For 12 crystals of space group Fm-3m that contain oxygen, a lattice parameter a of 8.400 Å is sought, within 0.030 Å. One candidate at a time is calculated, using PBEsol in VASP 6.6.1.

Known values of mean atomic mass are given for all candidates in the following table.

```
candidate  mean atomic mass (u)
Sr2PrSbO6                    53
Sr2TiSnO6                    44
Ba2AgIO6                     61
Sr2TiCrO6                    37
BaSrNb2O6                    51
Sr2VSbO6                     44
Ba2CeRuO6                    61
SrRu2PbO6                    59
Sr2VGaO6                     39
NaTa2BiO6                    69
Sr2CrSnO6                    44
SrRu2SnO6                    50
```

The choice is guided by earlier results for crystals of space group Fm-3m that contain oxygen. In these, a higher mean atomic mass mostly went with a larger lattice parameter a.

The first choice is Sr2TiCrO6, with a result of 7.685 Å.

This is too low. So a crystal with a higher mean atomic mass is taken next: Ba2AgIO6, with 61 u. It gives 8.418 Å.

The crystal sought has therefore been found.